## Search over biaxial strain in the (100) plane for a target minimum direct gap in Mg4Si2GeSnO12 (P1)

The target is a minimum direct gap of 2.92 eV for Mg4Si2GeSnO12 (P1), within 0.01 eV. To find the biaxial strain in the (100) plane that gives it, runs with LDA in GPAW 26.7.0 were made. All calculations use structures relaxed beforehand with PBEsol. At present, runs can be set up at -1, 0, +1 and +2 % only.

With the first setting, 0 %, the value is 2.89 eV.

The result falls short of the target. To find which way to move, a second run is made at +1 %, with 2.84 eV.

From a linear estimate through the last two runs, the target lies at about -0.6 %. The closest setting, -1 %, gives 2.92 eV.

The target of 2.92 eV is met within the tolerance, and no further runs are needed.